### The volume per atom of MgNi3C (Pm-3m) as a function of pressure

We seek the pressure that brings the volume per atom of MgNi3C (Pm-3m) to 10.570 Å³. The tolerance is 0.030 Å³. Calculations use PET-OMAD-S in UPET. Calculations are available only at 0, 3, 6 and 12 GPa.

We start at 0 GPa. This gives 10.733 Å³. So far the value is too high. The next setting is 6 GPa, chosen because pressure lowers the volume per atom. It gives 10.413 Å³.

A straight line through the last two points meets the target near 3.1 GPa. We take 3 GPa, the nearest setting, which gives 10.565 Å³. The result lies within the tolerance. The search ends after three runs.